Among 11 crystals of space group I-4m2 that contain phosphorus, I looked for one with a volume per atom of 12.1 Å³ within 0.2 Å³, calculating the volume per atom with r2SCAN+D3(BJ) in GPAW for one candidate at a time.

I list below the mean atomic mass of each candidate, which is known in advance.

```
candidate  mean atomic mass (u)
In3As2P                    87.5
Al2GaP3                    36.1
Ga2TlP3                    72.8
Al2GaAs2P                  50.8
Al3As2P                    43.6
In2TlP3                    87.8
Al2InAs2P                  58.3
Ga3SbP2                    65.5
AlGa2As2P                  57.9
AlGa2P3                    43.2
B3AsP2                     28.2
```

I chose candidates using a trend seen in earlier results for crystals of space group I-4m2 that contain phosphorus: those with a higher mean atomic mass mostly also have a larger volume per atom. The search opened with In2TlP3, which yielded 25.9 Å³. That is too high. Moving to a lower mean atomic mass, I calculated B3AsP2, whose mean atomic mass is 28.2 u, and found 12.2 Å³. The crystal thus meets the criterion, and the search was complete after two runs.